Control of change in volume per atom in ReMoS6 (P4/m) by pressure

This study identifies, by calculation, the pressure required for the change in volume per atom of ReMoS6 (P4/m) to equal -2.28 % within 0.30 %. All runs use PBEsol as implemented in VASP 6.6.1. The settings considered here are limited to 2, 4, 6 and 8 GPa.

An initial run at 6 GPa yields -4.24 %.
The value so far is below the target. To establish the direction of change, a second run is made at 4 GPa, returning -2.94 %.
Although the last step approached the target, it fell short, so a run further on, at 2 GPa, is made. This yields -1.53 %.
Although the results for the adjacent settings 2 GPa and 4 GPa enclose the target of -2.28 %, neither is sufficiently close. The search therefore ends without a match, the best result being -2.94 % for 4 GPa. Interpolating linearly gives an estimate of roughly 3.1 GPa.

All calculations are summarised in the following table, in chronological order.

| pressure (GPa) | change in volume (%) |
|---|---|
| 6 | -4.24 |
| 4 | -2.94 |
| 2 | -1.53 |